Calculations with r2SCAN in VASP were used to find at which strain along [111] under uniaxial stress the transverse strain of BeSe (zinc blende) came to -0.241 %, within 0.020 %. No runs were possible at settings other than -1.5, -0.75, +0.75 and +1.5 %.

At +0.75 %, the first result was -0.117 %. The last value was too high. The next setting, +1.5 %, was taken from the side indicated by the fact that a crystal that is stretched in one direction usually shrinks across it, and the run gave -0.234 %. That value was close enough to -0.241 %, and the search stopped there, having taken two runs.